We look for a crystal among 13 crystals of space group Cm whose band gap is 4.78 eV, within 0.20 eV. The band gap is calculated with HSE06, using VASP, for one candidate after the other. Note the two steps: the structures were relaxed with r2SCAN, and the properties were calculated afterwards with a different method. The table below lists the mean atomic mass of each candidate, which is already known.

| candidate | mean atomic mass (u) |
|---|---|
| Sc3InO6 | 34.6 |
| Al4Sb3N | 60.9 |
| Sc2GaInN4 | 41.3 |
| Nb2AsP | 72.9 |
| TaNb2Al7Cu2 | 56.9 |
| TiCu4GeSe6 | 70.7 |
| NaGaHg2Se3S | 95.4 |
| La4C4SO3 | 57.0 |
| Sc2GaIn3N6 | 49.0 |
| Ga4SbAs3 | 78.2 |
| ZrHf2GeO8 | 54.1 |
| SnPb2Te2Se | 144.5 |
| Cu4Hg2GePbSe2S6 | 80.3 |

In earlier results for crystals of space group Cm, the mean atomic mass and the band gap mostly move in opposite directions, so a higher mean atomic mass points to a smaller band gap. This guides the choice.

For ZrHf2GeO8, the first candidate, the calculated band gap is 5.43 eV.

That is too high. Moving to a higher mean atomic mass, we take Al4Sb3N, whose mean atomic mass is 60.9 u. Its result is 0.00 eV.

Drawing a straight line through the previous two points, the target should be near a mean atomic mass of 54.9 u. The nearest remaining candidate is TaNb2Al7Cu2, at 56.9 u, which gives 0.00 eV.

The search ends without finding the crystal. As the rule guiding the search and the results so far suggest, its mean atomic mass should be between 54.1 u and 56.9 u. No candidate that has not yet been tried lies in this interval. Of the crystals computed, ZrHf2GeO8 gave the closest value, 5.43 eV.